**Locating a chosen maximum zone-centre phonon frequency without LO shift among crystals that contain tin**

The task is to find, among 10 crystals that contain tin, one whose maximum zone-centre phonon frequency without LO shift is 199.68 cm⁻¹ within 10.00 cm⁻¹. Candidates are calculated one by one with r2SCAN, using VASP. Each candidate has a mean nearest-neighbour distance known from earlier calculations. These values appear in the following table.

\begin{tabular}{lrr}
\hline
candidate & structure & mean nearest-neighbour distance (Å) \\
\hline
ThSn3 & Cu3Au type & 3.3547 \\
Si4Ge3Sn & Pmm2 & 2.4253 \\
GeSnO4 & I-4m2 & 1.9203 \\
SnS2 & Fd-3m & 2.5774 \\
SnPb3Te4 & R3m & 3.1361 \\
ZrPdSn & half-Heusler & 2.7546 \\
Sn2PbTe3 & P-3m1 & 3.2006 \\
TiCo2Sn & Heusler & 2.6232 \\
Mg4GeSn & P4/mmm & 2.8199 \\
ZrFe2Sn & Heusler & 2.6843 \\
\hline
\end{tabular}

In the search that follows, one guide is the trend seen earlier for crystals that contain tin: where the mean nearest-neighbour distance is larger, the maximum zone-centre phonon frequency without LO shift is mostly lower.

Calculated first, TiCo2Sn has a maximum zone-centre phonon frequency without LO shift of 233.99 cm⁻¹. Being too high, the value points to a larger mean nearest-neighbour distance. Accordingly, ZrPdSn (2.7546 Å) is calculated next, giving 195.55 cm⁻¹. Since this falls within the tolerance, the search is complete and this crystal is the answer.